This page records a search among 9 crystals that contain tellurium for an effective electron mass of 0.426 mₑ, within 0.030 mₑ. Each candidate is calculated in turn with mBJ in VASP 6.6.1. Prior to these calculations, the structures were relaxed with r2SCAN. For reference, minimum direct gap is listed below for all candidates, taken from calculations made earlier.

| candidate | minimum direct gap (eV) |
|---|---|
| CaAlInTe2S2 (C2) | 3.02 |
| Mg6TeSO12 (R-3) | 5.02 |
| ZrTeH2O6 (R-3) | 4.42 |
| In4Te5S (Cm) | 1.24 |
| Mg4TeSe3 (P3m1) | 2.89 |
| Al2Cu2TeS3 (C2) | 1.89 |
| Mg2ZnCd2Te5 (R3m) | 2.09 |
| Mg5TeSe4 (I-4m2) | 3.26 |
| LiAuTe4 (P2/c) | 0.86 |

Among crystals that contain tellurium, a larger minimum direct gap has mostly been found together with a larger effective electron mass in earlier results. The choice of the next candidate was guided by this. The search is started with Mg4TeSe3. Its effective electron mass is found to be 0.269 mₑ. With the result below the target, Mg5TeSe4 is calculated next, as its minimum direct gap of 3.26 eV is larger. This yields 0.275 mₑ. The result is below the target. ZrTeH2O6, whose minimum direct gap is larger (4.42 eV), is calculated next, and 1.039 mₑ is obtained. Search outcome: no match. According to the guiding rule and the values computed so far, the wanted crystal should have a minimum direct gap in the range 3.26 eV to 4.42 eV. No candidate left untested falls within this range. The closest value, 0.275 mₑ, was given by Mg5TeSe4.